Screening crystals of space group P4/mmm by maximum zone-centre phonon frequency without LO shift

Among 11 crystals of space group P4/mmm, I looked for one with a maximum zone-centre phonon frequency without LO shift of 1452.26 cm⁻¹, within 20.00 cm⁻¹, calculating the maximum zone-centre phonon frequency without LO shift with PBE in SIESTA for one candidate at a time.

Each candidate's mean atomic mass, known in advance, is given below:

```
candidate,mean atomic mass (u)
TaNb,137
TaAlCo2,81
ScH2F,16
FeNi,57
CuPbO2,76
Li2MgSn,39
K2CdHgCl6,60
Sr2HfTaO6,63
NbCoRu2,88
Ga2CuPt,100
ZrTiN2,42
```

The search was guided by a trend seen in earlier results for crystals of space group P4/mmm, namely that a higher mean atomic mass mostly comes with a lower maximum zone-centre phonon frequency without LO shift.

The search began with ZrTiN2, which gave 554.47 cm⁻¹.

As the value was too low, I moved to ScH2F, whose mean atomic mass of 16 u is lower. It gave 1462.82 cm⁻¹.

This is the crystal sought. The search took two runs in total.